Which of these 9 crystals with the zinc-blende structure that contain nitrogen reaches a lattice parameter a of 4.773 Å (within 0.030 Å)? We check one candidate after another with SevenNet-0 calculations in SevenNet 0.13.0.

The mean atomic mass is already known for every candidate, as listed below.

| candidate | mean atomic mass (u) |
|---|---|
| NbN | 53.46 |
| FeN | 34.93 |
| TaN | 97.48 |
| VN | 32.47 |
| GaN | 41.87 |
| InN | 64.41 |
| AlN | 20.49 |
| BN | 12.41 |
| HfN | 96.25 |

Earlier results for crystals with the zinc-blende structure that contain nitrogen show that those with a higher mean atomic mass mostly have a larger lattice parameter a. We use that to pick the next candidate.

Our first calculation is for GaN. The result is 4.546 Å.

That is too low, so we pick a crystal with a higher mean atomic mass next: NbN, whose mean atomic mass is 53.46 u. It gives 4.791 Å.

This is close enough to the target of 4.773 Å, so the search ends with this crystal after two runs.